At what biaxial strain in the (110) plane does the density of SmSbTe (P4/nmm) come to 7.069 g/cm³, within 0.020 g/cm³? Calculations with PBE in VASP answer this. Values exist only at 0, +1, +2 and +3 %, with no intermediate settings.

The search starts at 0 %, with 7.304 g/cm³. With the current value too high, the search moves to +2 %, because stretching a crystal usually lowers its density. This setting gives 7.061 g/cm³. With 7.061 g/cm³ at +2 %, the target of 7.069 g/cm³ is met in two runs.